The question is which of 10 crystals that contain nitrogen has a band gap of 1.940 eV, within 0.100 eV. Candidates were calculated one after another with revPBE+D3(BJ) using CP2K. Prior to these calculations, the structures were relaxed with PBEsol. Each candidate's mean atomic mass, known beforehand, is shown below.

```
candidate          mean atomic mass (u)
AlGa5PN5 (P3m1)                   39.72
GaSb4N5 (R3m)                     62.68
Zn2SiGeN4 (Pc)                    35.94
GaAlN2 (Pm)                       31.18
ZnGeN2 (Pna2_1)                   41.51
AlGa2In3N6 (P3m1)                 49.58
Ga6PN5 (P31m)                     43.28
AlGa2N3 (Cm)                      34.74
Ga7P3N4 (R3m)                     45.50
Li2SnN2 (P-3m1)                   32.12
```

For crystals that contain nitrogen, earlier results indicate that the band gap is mostly smaller where the mean atomic mass is higher. This was taken into account when the candidates were chosen.

The search was begun with AlGa2In3N6, for which 0.217 eV was obtained.

A crystal with a lower mean atomic mass was needed after this low value, and Zn2SiGeN4, at 35.94 u, was calculated, giving 2.850 eV.

According to a linear estimate, a mean atomic mass of about 40.65 u is required. The nearest candidate left is ZnGeN2, at 41.51 u, which gave 1.922 eV.

With this, the sought crystal was found after three runs in total.